SiGe (P3m1): the biaxial strain in the (0001) plane that gives a wanted mean nearest-neighbour distance

We searched for the biaxial strain in the (0001) plane that brings the mean nearest-neighbour distance of SiGe (P3m1) to 2.4193 Å within 0.0009 Å, using HSE06 in the unnamed plane-wave code. The possible settings are 0, +1.5, +3 and +4.5 %, and no others.

A first calculation at 0 % yields 2.4015 Å. The value so far is too low. Since stretching a crystal usually moves its atoms apart, the next setting is +1.5 %, which gives 2.4133 Å. Continuing in the same direction to +4.5 % gives 2.4196 Å, since the last step was not enough. This lies close enough to the target of 2.4193 Å, and the search is complete after three runs.